Finding a crystal with a given band gap among crystals that contain bismuth

Among 9 crystals that contain bismuth, we look for one with a band gap of 0.69 eV ± 0.10 eV. Candidates are calculated one by one with G0W0@PBEsol in VASP 6.6.1. All structures were taken from an earlier relaxation with PBE+D3(BJ).

The mean atomic mass of each candidate is known in advance and given below.

| candidate | structure | mean atomic mass (u) |
|---|---|---|
| Bi2IBrO2 | P4mm | 109.46 |
| BiSbS3 | R3m | 85.38 |
| Bi2Se3 | R-3m | 130.97 |
| BiIO | P4/nmm | 117.29 |
| BiF5 | I4/m | 50.66 |
| BiSb3Te2Se4 | Pm | 114.53 |
| BiTeCl | P6_3mc | 124.01 |
| BiClO | P4/nmm | 86.81 |
| Bi2Te2Se | R3m | 150.43 |

Earlier results for crystals that contain bismuth show that those with a higher mean atomic mass mostly have a smaller band gap. This guides the choice.

1. The first calculation, for BiIO, gives a band gap of 2.49 eV.
2. The last result is above the target, so Bi2Te2Se follows, whose mean atomic mass of 150.43 u is higher. It yields 0.61 eV.

This crystal is the match, and the search concludes.